A crystal with a mean nearest-neighbour distance of 2.4340 Å within 0.0200 Å is sought among 11 crystals that contain chromium. The calculations, performed one candidate at a time, employ PBEsol in GPAW.

The candidates and their known mean atomic mass are listed as follows.

\begin{tabular}{lr}
\hline
candidate & mean atomic mass (u) \\
\hline
MnCrP8 (C2) & 35 \\
CrFeCoAg (F-43m) & 69 \\
Ti3CrN4 (Pm-3m) & 31 \\
MnCr2S4 (C2/m) & 41 \\
SrCrO2 (P4/mmm) & 43 \\
CrSnO3 (R3c) & 44 \\
TiCrCuTe4 (Ima2) & 96 \\
MnCr3Si4 (R3) & 40 \\
MnCr3S4 (P2/m) & 42 \\
CrIn2FeCu4 (R-3m) & 74 \\
CrN (NiAs type) & 33 \\
\hline
\end{tabular}

For crystals that contain chromium, prior data suggest that the mean atomic mass and the mean nearest-neighbour distance rise together: a higher mean atomic mass mostly coincides with a larger mean nearest-neighbour distance. This relation is used to guide the search.

Calculation of the mean nearest-neighbour distance of CrSnO3, the first candidate, gives 2.0112 Å. The result being too low, the search proceeds to CrIn2FeCu4, whose mean atomic mass of 74 u is higher. It returns 2.6080 Å. Drawing a straight line through the last two points, the target corresponds to a mean atomic mass near 65 u. Of those left, CrFeCoAg is closest at 69 u, and its result is 2.5776 Å. After three runs, no crystal satisfying the criterion was identified. The closest result is 2.5776 Å for CrFeCoAg. According to the guiding rule and the data collected, the sought crystal should exhibit a mean atomic mass between 44 u and 69 u, and none of the candidates not yet examined lies there.